# The in-plane Young's modulus of single layers compared with a target value

Among 11 single layers, the question is which has an in-plane Young's modulus of 51 N/m, within 4 N/m. To answer it, candidates are calculated in turn with PET-OMAD-S in UPET. For each candidate, the mean nearest-neighbour distance is already known from previous calculations:

```
candidate    mean nearest-neighbour distance (Å)
TaSeS                                      2.499
LiAlBr4                                    2.512
Sc2GeTe2Se2                                2.709
WMoTe4                                     2.715
GeSb2S4                                    2.634
ReMoTe4                                    2.685
NbMoTe4                                    2.751
Si5C3                                      1.853
SnBiSbTe4                                  3.057
SnTe                                       2.895
AlB3N4                                     1.496
```

Earlier data on single layers show a tendency that helps here. Those with a larger mean nearest-neighbour distance mostly have a lower in-plane Young's modulus, and the next candidate is chosen accordingly.

First calculated is Sc2GeTe2Se2, and the result is 94 N/m. Since the result lies above the target, we turn to a crystal with a larger mean nearest-neighbour distance. This is SnTe, at 2.895 Å, and it gives 36 N/m. Joining the last two results by a straight line, the target falls at a mean nearest-neighbour distance of roughly 2.847 Å. Among those left, NbMoTe4 with 2.751 Å is nearest, and its result is 53 N/m. That is within the tolerance of the target, and this crystal is the one we wanted.